At what strain along [111] under uniaxial stress does the volume per atom of BAs (zinc blende) come to 13.685 Å³ within 0.030 Å³? I determined this with PBEsol calculations in GPAW. The available runs cover 0, +1.2, +2.4 and +3.6 % and nothing in between.

At 0 % the result is 13.604 Å³. With the value too low, I used what is known from physics: stretching a crystal usually gives it more volume. That pointed me to +1.2 %, and the run gave 13.733 Å³. No available setting hits the target of 13.685 Å³ within the tolerance. It lies between the results of 0 % and +1.2 %, which are next to each other. Of these two, +1.2 % comes closest, giving 13.733 Å³. By a straight line between them, the target would be reached at about +0.8 %.